Matching a target ionisation energy within films with (010) faces

Target: an ionisation energy of 4.48 eV, within 0.09 eV. Candidates: 14 films with (010) faces. I calculate them one by one with PBE, in GPAW with local orbitals. The band gap of every candidate is already known from earlier calculations. I list them here.

| candidate | crystal structure | film | band gap (eV) |
|---|---|---|---|
| HfTiS4(010) | Pc | 6.2 Å | 1.2 |
| ZrHfO4(010) | Pmmn | 7.2 Å | 3.4 |
| TiO2(010) | Pnma | 5.7 Å | 3.3 |
| Sn2TeS3(010) | Imm2 | 8.0 Å | 0.5 |
| BiSb3Te5Se(010) | Cm | 6.4 Å | 0.2 |
| AlAgSeS(010) | Cc | 8.3 Å | 1.7 |
| TaNbSe3(010) | P2_1/m | 5.2 Å | 0.4 |
| Na2ZnGeO4(010) | C2/m | 7.6 Å | 1.2 |
| GeSnN2(010) | Ima2 | 7.8 Å | 1.1 |
| TlAgSe(010) | Pnma | 7.0 Å | 1.1 |
| TeO2(010) | P2_12_12_1 | 5.1 Å | 2.9 |
| B2AsN(010) | C2/m | 6.5 Å | 0.3 |
| Si2Ge(010) | Imm2 | 17.7 Å, H-capped | 0.9 |
| Ge3TeSeS(010) | Cm | 10.0 Å | 0.8 |

I rely on a trend seen in earlier results for films with (010) faces: a larger band gap usually means a higher ionisation energy.

1. I begin with AlAgSeS(010) and get an ionisation energy of 5.68 eV.
2. Too high. Moving to a smaller band gap, the next choice is TaNbSe3(010) (0.4 eV), which yields 4.70 eV.
3. That is above the target. Next is BiSb3Te5Se(010), with a smaller band gap of 0.2 eV. Result: 4.56 eV.

That is the crystal sought. I needed three runs to find it.